Data on BaCu2O2 (I4_1/amd): minimum direct gap versus strain along [001] under uniaxial stress

The search described below seeks the strain along [001] under uniaxial stress at which BaCu2O2 (I4_1/amd) has a minimum direct gap of 1.813 eV, within 0.006 eV, with every run done with optB88-vdW in SIESTA. Runs are available at 0, +1, +2 and +3 % and at no other settings, which means the setting in question can only be one of these.

The search begins at 0 %, where the result is 1.727 eV.

The first run sat at one end of the available settings, and its value came out too low. That left settings on one side only, so the search moved to +1 %, which gave 1.772 eV.

From a straight line through the last two runs, the target should be reached at about +1.9 %. The next run is therefore made at +2 %, the nearest setting available, and gives 1.815 eV.

This satisfies the tolerance, and the search is complete.